Tuning the change in volume per atom of LiAl (Fd-3m) by pressure

To determine the pressure that gives LiAl (Fd-3m) a change in volume per atom of -14.421 % (within 0.700 %), I performed calculations with PBEsol in the unnamed code. Calculations are available only at the following settings: 5, 10, 15 and 20 GPa.

The first run, at 5 GPa, gives -8.165 %. I began at one end of the range of settings, and the result there was too high. All remaining candidates lie on the opposite side, so the second run uses 10 GPa. It gives -13.932 %. The result falls within the tolerance, and two runs were enough to reach it.